### Picking a crystal by volume per atom among crystals of space group Cmmm

I wanted one of 14 crystals of space group Cmmm with a volume per atom of 11.66 Å³, within 0.20 Å³. The candidates were calculated one by one with SevenNet-0 in SevenNet. Known mean atomic mass for all candidates:

\begin{tabular}{lr}
\hline
candidate & mean atomic mass (u) \\
\hline
SbPO4 & 36.1 \\
BaSrO4 & 48.2 \\
La3TiAl2O9 & 44.2 \\
ZrTi2Pb3O9 & 63.5 \\
Sc4GaInBi2N8 & 55.9 \\
TiV3O8 & 27.4 \\
Ba2SrSn3O9 & 57.5 \\
ZrGe2SnO8 & 40.3 \\
Sc2GaInN4 & 41.3 \\
MnSiO4 & 24.5 \\
HfTi2Pb3O9 & 69.3 \\
Ge3SnTe4 & 105.9 \\
Fe2Ni2PdPt3 & 115.1 \\
Fe5Ni3 & 56.9 \\
\hline
\end{tabular}

Among crystals of space group Cmmm, the earlier data show mean atomic mass and volume per atom mostly rising together: a higher mean atomic mass usually means a larger volume per atom. The choice of candidates follows that. First up: BaSrO4, with a volume per atom of 16.05 Å³. That's too high, so next is a crystal with a lower mean atomic mass: MnSiO4, at 24.5 u. It gives 8.85 Å³. From the last two results, a linear estimate gives a mean atomic mass of about 33.7 u. Of the remaining crystals, SbPO4 is nearest with 36.1 u. Its result is 11.05 Å³. Drawing a straight line through the previous two points, the target should be near a mean atomic mass of 39.3 u. The nearest remaining candidate is ZrGe2SnO8, at 40.3 u, which gives 11.32 Å³. Too low. Moving to a higher mean atomic mass, the next candidate is Sc2GaInN4 (41.3 u), which gives 11.54 Å³. It's within the tolerance, so this is the one. Total: five runs.